Tuning the in-plane stress of TiSnS4 (P3m1) through the biaxial strain in the (0001) plane

The question here is at which biaxial strain in the (0001) plane the in-plane stress of TiSnS4 (P3m1) reaches 1.393 GPa, within 0.300 GPa, and we answer it with PBE+D3(BJ) calculations in GPAW 26.7.0. What we have to work with is a fixed set of settings, namely -2, -1, +1 and +2 %.

Beginning at −1 %, the result is −1.707 GPa. What we have so far is too low. Physics helps here: more stretching needs more tensile stress. Following that, the next setting is +1 %, and it gives 1.564 GPa. That is within the tolerance of the target, so the search stops here.